# Target mean nearest-neighbour distance of AlAs (wurtzite): determination of the thickness of a film with (10-10) faces

Calculations with PET-OMAD-S in UPET 0.3.1 determine the thickness of a film with (10-10) faces at which the mean nearest-neighbour distance of AlAs (wurtzite) comes to 2.408 Å, within 0.002 Å. Calculations are available only at 3.5, 6.9, 10.4 and 13.9 Å.

The first run, at 10.4 Å, gives 2.423 Å. Too high. One run gives no direction, so a second is made at 3.5 Å: 2.399 Å. The results at 3.5 Å and 10.4 Å bracket the target. A run at 6.9 Å, between them, gives 2.407 Å. The result is within the tolerance, so the search stops here, after three runs.

The following table collects each run described, in chronological order.

```
thickness (Å)  mean nearest-neighbour distance (Å)
10.4                                         2.423
3.5                                          2.399
6.9                                          2.407
```